The question is which of 12 crystals with the cubic perovskite structure has a longitudinal speed of sound of 6.025 km/s, to within 0.100 km/s. Candidates are calculated one after the other with PBEsol in Quantum ESPRESSO. Previous calculations have determined the mean nearest-neighbour distance of all candidates. The table gives these results.

```
candidate  mean nearest-neighbour distance (Å)
BaTaO3                                   2.207
YCuO3                                    2.022
CaZrO3                                   2.217
BaSiO3                                   2.051
HfSnO3                                   2.222
KMgH3                                    2.149
KCdF3                                    2.378
CsCdCl3                                  2.820
KCoF3                                    2.180
AlInO3                                   1.991
CsMnF3                                   2.326
TiSnO3                                   2.112
```

Earlier work on crystals with the cubic perovskite structure links the mean nearest-neighbour distance to the longitudinal speed of sound inversely. Where the mean nearest-neighbour distance is larger, the longitudinal speed of sound mostly falls. This guides the selection.

The first candidate is CaZrO3. Its longitudinal speed of sound comes out as 8.090 km/s.

The value exceeds the target, so the search moves to a larger mean nearest-neighbour distance. The next candidate, KCdF3, has 2.378 Å. It yields 4.742 km/s.

A linear estimate from the last two results places the target near a mean nearest-neighbour distance of 2.316 Å. The closest remaining candidate is CsMnF3, at 2.326 Å. Its result is 4.623 km/s.

The result for CsMnF3 moved away from the target, against the rule of thumb. The mean nearest-neighbour distance is therefore not all that counts. The search goes on. Since the result is too low, a candidate with a smaller mean nearest-neighbour distance is chosen. HfSnO3 has a mean nearest-neighbour distance of 2.222 Å and gives 5.953 km/s.

This crystal is therefore the one sought, and the search ends.